Among 9 crystals of space group C2/m, one is sought whose band gap equals 1.35 eV to within 0.05 eV. Calculations with WC in GPAW 26.7.0 are made for a single candidate at a time. Structural relaxation was carried out separately, with PBE+D3(BJ), before the present calculations were run.

The table below lists the known mean atomic mass of each candidate.

```
candidate,mean atomic mass (u)
AlCuBr4,68.4
Mg2ZnCl6,36.3
VCl2,40.6
InCuBr4,83.0
GaCuBr4,75.5
ScCuBr4,71.4
Sc2Bi2As3I3,111.3
NbS2Cl2,45.6
Sc2Bi2As3Br3,97.2
```

The choice is guided by earlier results for crystals of space group C2/m, in which a higher mean atomic mass usually accompanies a smaller band gap.

Starting with AlCuBr4 gives a band gap of 1.19 eV. Since the result is below the target, NbS2Cl2 is chosen next for its lower mean atomic mass of 45.6 u. Its result is 1.33 eV. This is the crystal that was sought, and the search ends here.